Target volume per atom of Co2NF (R3m) and the biaxial strain in the (0001) plane that yields it

We search for the biaxial strain in the (0001) plane at which the volume per atom of Co2NF (R3m) reaches 10.800 Å³ within 0.006 Å³, using PBEsol calculations in VASP 6.6.1. The available settings are limited to -0.5, 0, +0.5 and +1 %.

The search begins at 0 %, which gives 10.763 Å³. So far the result is too low. From physics, stretching a crystal usually gives it more volume. This points to +0.5 %, and the run gives 10.803 Å³. The search therefore ends after two runs, since the result falls within the tolerance. By interpolation, the value would equal 10.800 Å³ at approximately +0.462 %.